For InBP2 (R3m), we search for the pressure that gives a lattice parameter a of 3.63 Å within 0.01 Å, calculating each setting with PBEsol in GPAW. Keep in mind that calculations are available only at 0, 1.5, 3, 4.5 and 6 GPa, so the answer has to be one of these settings.

A first run at 1.5 GPa gives 3.60 Å.

So far the result is too low. Recall that pressure usually shortens the lattice parameters. Following that, we try 0 GPa next and obtain 3.63 Å.

This is within the tolerance, so the search stops here.